For a set of 11 crystals of three elements, the task is to find one with a minimum direct gap of 3.138 eV, within 0.200 eV. Candidates are calculated one by one with TASK in VASP 6.6.1. The calculations used crystal structures that had been relaxed beforehand with HSE06.

Below, the table lists the mean atomic mass of each candidate, which is already known.

| candidate | mean atomic mass (u) |
|---|---|
| Li3VTe4 (P-43m) | 72.77 |
| GaCuSe2 (R-3m) | 72.80 |
| ScAuO2 (R-3m) | 68.48 |
| BaSr3O4 (Pm-3m) | 58.02 |
| InAsO3 (R3m) | 47.55 |
| GaCuS2 (R-3m) | 49.35 |
| LiTaO3 (R3c) | 47.18 |
| CuScO2 (R-3m) | 35.12 |
| GaCuO2 (R-3m) | 41.32 |
| HfSiO4 (F-43m) | 45.10 |
| Li2CO3 (P6_3/mcm) | 12.31 |

Earlier results for crystals of three elements show that those with a higher mean atomic mass mostly have a smaller minimum direct gap. This was used to guide the choice of the next candidate.

1. For the first candidate, GaCuO2, the result is 2.579 eV.
2. The value lies below the target. The next candidate, CuScO2, has a lower mean atomic mass of 35.12 u and gives 3.053 eV.

The result matches the target of 3.138 eV within the tolerance, so this crystal is the one sought.